# Search among crystals that contain indium for a given bulk modulus

The question is which of 11 crystals that contain indium has a bulk modulus of 69.1 GPa, within 6.0 GPa. The bulk modulus is calculated for one candidate at a time with PET-MAD-S 1.6+D3(BJ) in UPET 0.3.1.

For each candidate, volume per atom is already known from earlier calculations and is listed here:

```
candidate     structure  volume per atom (Å³)
Ga2In2TeSe3          Pm                28.328
Sc2In2As3F3          C2                21.591
AlInAg2W4O16         P2                11.943
AlIn3Sb2P2           C2                28.196
In2Ag2Te3Se          C2                31.809
YGaIn2N4             Cm                15.003
In7P6N             Imm2                23.662
AlIn2AsP2            Cm                24.368
ZnIn4CdSe8           C2                27.654
Lu2ScInN4           R3m                12.357
AlInO3              R32                10.449
```

Earlier results for crystals that contain indium indicate that those with a larger volume per atom mostly have a lower bulk modulus, and the choice was guided by this.

For AlInAg2W4O16, taken as the first candidate, 110.8 GPa is obtained. To bring the result down, YGaIn2N4 was tried, having a larger volume per atom of 15.003 Å³. It gives 137.3 GPa. Against expectation from volume per atom, the result for YGaIn2N4 is further off. Thus volume per atom is not all that counts, and the search proceeds. As the result is above the target, In7P6N was chosen next for its larger volume per atom (23.662 Å³). This gives 72.9 GPa. The result lies within tolerance, so this is the crystal being searched for.